Setting biaxial strain in the (0001) plane to reach a chosen density in CaNi4O8 (R-3m)

The density of CaNi4O8 (R-3m) is to be brought to 4.452 g/cm³, within 0.010 g/cm³, by adjusting the biaxial strain in the (0001) plane. All runs use CHGNet 0.3.0 in the chgnet package. Calculations are available only at the following settings: -3.6, -2.4, -1.2 and 0 %.

Starting at 0 %, the value obtained is 4.201 g/cm³.

At this stage the result is too low. It is known that stretching a crystal usually lowers its density. The search therefore moves to −1.2 %, where the value is 4.281 g/cm³.

A straight line through the last two runs reaches the target at about −3.8 %. The nearest available setting, −3.6 %, gives 4.452 g/cm³.

This lies within the tolerance, and the search ends here.